A search among films that contain platinum for a chosen ionisation energy

Which of 13 films that contain platinum has an ionisation energy of 6.8 eV, within 0.2 eV? The ionisation energy is calculated for one candidate at a time, with r2SCAN in GPAW 26.7.0.

We start from earlier calculations. They give the following band gap for the candidates.

```
candidate       crystal structure    film  band gap (eV)
K2PtBr6(111)                Fm-3m  11.5 Å           1.55
PdPtAs4(001)               P2_1/c   6.0 Å           0.28
Na2PtH6(110)                Fm-3m   5.1 Å           4.59
PtS(101)                 P4_2/mmc  12.1 Å           0.70
PtSnSe(001)                 P2_13   9.5 Å           0.60
Rb2PtC2(11-20)              P-3m1  11.0 Å           0.97
Rb2PtI6(111)                Fm-3m  19.3 Å           0.74
K2PtC2(11-20)               P-3m1   7.6 Å           0.47
Na2PtC2(11-20)              P-3m1   9.1 Å           0.30
Cs2PtC2(11-20)              P-3m1   8.6 Å           0.85
Cs2PtI6(111)                Fm-3m  19.5 Å           0.87
Cs2PtBr6(110)               Fm-3m   7.5 Å           1.88
Cs2PtF6(110)                Fm-3m  12.7 Å           2.98
```

For films that contain platinum, earlier results help. When the band gap is larger, the ionisation energy is mostly higher as well. The choice follows this trend.

1. Candidate one is K2PtBr6(111). Its calculated ionisation energy is 6.5 eV.
2. Too low. We move to a larger band gap and pick Cs2PtF6(110) (2.98 eV). The result is 6.9 eV.

The result matches 6.8 eV within the tolerance. The search among the crystals stops here.